At which strain along [111] under uniaxial stress does the mean nearest-neighbour distance of SrTiO3 (cubic perovskite) come to 2.1021 Å, within 0.0006 Å? To answer this, PBEsol calculations are run in GPAW at several settings. Runs are available only at the following settings: -1.6, -0.8, 0, +0.8 and +1.6 %.

The search starts at +0.8 %, where the result is 2.1120 Å. The next setting follows from the fact that stretching a crystal usually moves its atoms apart. Since the value so far is too high, the run is made at 0 %, and the result is 2.1109 Å.

The last step went the right way but not far enough, so the next run is at -0.8 %, further on. It gives 2.1063 Å. A linear estimate from the last two results places the target near -1.53 %. The next run is therefore at -1.6 %, the closest setting available, and it gives 2.1018 Å. This value matches 2.1021 Å within the tolerance, which ends the search.